At which strain along the line at right angles to a shortest lattice vector under uniaxial stress does the minimum direct gap of GaS (single layer) come to 2.24 eV, within 0.03 eV? I answered this with PBE calculations in VASP. The settings are limited to 0, +1.5, +3 and +6 %, so any run has to use one of them.

I began with a run at 0 % and got 2.51 eV.

Starting from the extreme setting gave a result above the target, so there was only one direction left to go. I moved to +1.5 %, and the result was 2.37 eV.

Following a straight line through the last two runs leads to about +2.9 %. The nearest available setting, +3 %, gave 2.22 eV.

Since this lies within the tolerance, no further runs were needed. The search took three runs in total.